## Uniaxial strain along z as a handle on the volume per atom of SiO2 (P3_221)

Which uniaxial strain along z gives SiO2 (P3_221) a volume per atom of 11.87 Å³, within 0.02 Å³? Calculations with LDA in the unnamed plane-wave code will tell us. Here the choice is fixed in advance: a run is possible at -3, -2.25, -1.5, -0.75 and 0 % and at no other setting.

We start at 0 % and get 12.22 Å³. So far the result is too high. We know that stretching a crystal usually gives it more volume. That points us to -0.75 %, which comes out at 12.13 Å³.

Drawing a straight line through these two points, the target falls at roughly -2.92 %. We go to -3 %, the closest setting we can use, and get 11.86 Å³. That is within the tolerance, so we stop.

Putting it all together, this table has each run in sequence, first to last.

```
strain (%),volume per atom (Å³)
0,12.22
-0.75,12.13
-3,11.86
```